To settle which biaxial strain in the (0001) plane yields an in-plane stress of 2.3 GPa for ZnS (P6_3mc), within 0.3 GPa, a series of PBEsol calculations was run in GPAW. Because runs can only be performed at -1.6, -0.8, +0.8 and +1.6 %, the question comes down to choosing among these settings.

Starting at -0.8 %, the calculation returns -1.3 GPa. It is known that more stretching needs more tensile stress. Since the value found so far is too low, the search shifts accordingly to +0.8 %, where the result is 1.3 GPa. On a linear estimate, the target lies at about +1.42 %. The nearest setting that can be used is +1.6 %, and it gives 2.5 GPa. This is within the tolerance of the target value, so no further runs are needed.